Crystals that contain aluminium screened by minimum direct gap

This experiment searches 13 crystals that contain aluminium for a minimum direct gap of 6.65 eV, with a tolerance of 0.20 eV. The minimum direct gap of each candidate is obtained separately with HSE06 in VASP. The structures used here come from an earlier relaxation carried out with r2SCAN. The mean atomic mass of each candidate is already known and is listed below.

```
candidate            mean atomic mass (u)
ScAlO3 (R3c)                         24.0
Al3AuAs2Se2 (P-4m2)                  73.2
NbAlO4 (I-4m2)                       30.6
LiAlO2 (P4_12_12)                    16.5
AlGa2Ag3S6 (P31c)                    56.9
Al2TeC (I-42d)                       48.4
ZnAlGaSe4 (I-4)                      68.3
Al3AsP2 (Imm2)                       36.3
Sc2Al3B3N8 (Pm)                      19.7
Al2CO (I-42d)                        20.5
AlBiO3 (R3c)                         56.8
AlIn7N8 (Pm)                         58.9
AlB2N3 (Imm2)                        15.1
```

Within crystals that contain aluminium, the mean atomic mass and the minimum direct gap have so far tended to move in opposite directions, those with a higher mean atomic mass mostly having a smaller minimum direct gap. This informs the selection.

1. The calculation of Al3AsP2, as first candidate, yields 2.30 eV.
2. Too low. Moving to a lower mean atomic mass, the search takes LiAlO2, whose mean atomic mass is 16.5 u, and obtains 6.56 eV.

This crystal meets the target of 6.65 eV, which concludes the search after two runs.